## Biaxial strain in the (010) plane as a means of setting the band gap of MgTa2SnO8 (Amm2)

We seek the biaxial strain in the (010) plane at which the band gap of MgTa2SnO8 (Amm2) equals 2.35 eV to within 0.01 eV. The calculations use PBE as implemented in CP2K 2026.2. Runs are limited to -1, -0.5, 0, +0.5 and +1 %, and no intermediate settings are available.

At 0 %, the starting point, the result is 2.27 eV.

This is too low, and a single run does not show which way to go, so a second run is made at −0.5 %. It gives 2.22 eV.

Drawing a straight line through the two most recent points gives about +0.80 % for the target. The closest setting we can use is +1 %, and it yields 2.35 eV.

This agrees with the target of 2.35 eV within the tolerance, and the search ends after three runs.